We set out to find which share of Ga replaced by Al gives GaN (wurtzite) a lattice parameter a of 3.14 Å, within 0.01 Å, by calculating with PBEsol in GPAW 26.7.0. The choice is limited, as the calculations can be carried out only at 0, 16.7, 50, 83.3 and 100 %.

At 100 %, the starting point, the result is 3.12 Å. The search began at an extreme setting, and the result came out too low. That leaves settings on one side only. Trying 83.3 % next gives 3.14 Å. This falls within the tolerance of the target, and the search ends after two runs.